Search among films with (100) faces that contain oxygen for a chosen work function

Question: which of 15 films with (100) faces that contain oxygen has a work function of 2.50 eV, within 0.10 eV? Method: PBE in the unnamed code, one candidate per run. The table lists the mean nearest-neighbour distance of each candidate, taken from earlier calculations.

| candidate | crystal structure | film | mean nearest-neighbour distance (Å) |
|---|---|---|---|
| Ti4O5(100) | I4/m | 6.6 Å | 1.9808 |
| Ba6Pd5Pb4O15(100) | – | 10 Å, Pb at the surface | 2.1978 |
| CdCoCu4O6(100) | – | 8 Å, Cd at the surface | 1.9255 |
| V2SeO3(100) | – | 9 Å, Se at the surface | 1.9418 |
| SrNb2PbO6(100) | I-42m | 11.5 Å | 2.0873 |
| CoCu2O3(100) | – | 8 Å, Co at the surface | 1.8607 |
| TiRuO4(100) | P-42_1m | 9.3 Å | 1.8718 |
| Ru3W3Se2O10(100) | – | 10 Å, Se at the surface | 1.9994 |
| WO2(100) | rutile | 10.0 Å | 1.9385 |
| Ba2PdO3(100) | – | 10 Å, Ba at the surface | 2.2082 |
| Ir5S2O8(100) | – | 11 Å, S at the surface | 2.0070 |
| IrO2(100) | P4_2/mnm | 6.8 Å | 1.9629 |
| Ir2SO3(100) | – | 9 Å, S at the surface | 2.0138 |
| MgCoCu4O6(100) | – | 8 Å, Mg at the surface | 1.8965 |
| Ba4Sr8As6O3(100) | – | 7 Å, Ba at the surface | 2.7631 |

Earlier results for films with (100) faces that contain oxygen show that a larger mean nearest-neighbour distance mostly goes with a smaller work function. This guides the choice of candidates.

First candidate: CoCu2O3(100), with a work function of 5.21 eV. The result is above the target. The next candidate should have a larger mean nearest-neighbour distance. Ba2PdO3(100), at 2.2082 Å, gives 2.49 eV. This crystal is the match. The search took two runs.